We seek the share of C replaced by N for which the calculated lattice parameter b of TaC (WC type) equals 3.0287 Å within 0.0050 Å. All runs use PBEsol in VASP. The setting can take only the values 0, 25, 50, 75 and 100 %, and each run uses one of these.

Starting at 25 %, the calculation gives 3.0021 Å. The value is too low. To learn which way it moves, a second run is made at 75 %, and the result is 2.9501 Å. Since the last step led away from the target, the next run is at 0 %, on the other side. It yields 3.0255 Å. This agrees with the target of 3.0287 Å to within the tolerance, which ends the search after three runs.